# Finding the thickness of a film with (10-10) faces that gives Ta2N (CdI2 type) its wanted mean nearest-neighbour distance

At which thickness of a film with (10-10) faces does the mean nearest-neighbour distance of Ta2N (CdI2 type) reach 2.1463 Å, within 0.0020 Å? Calculations with PBE in VASP answer this. Only the settings 5.4, 8.1, 10.8 and 13.4 Å are available for a run, and the search stays within them.

The first run, at 8.1 Å, gives 2.1202 Å. Too low, and with only one run we cannot yet choose a direction. At 13.4 Å, the second run yields 2.1452 Å. The search ends here, since the result matches 2.1463 Å within the tolerance.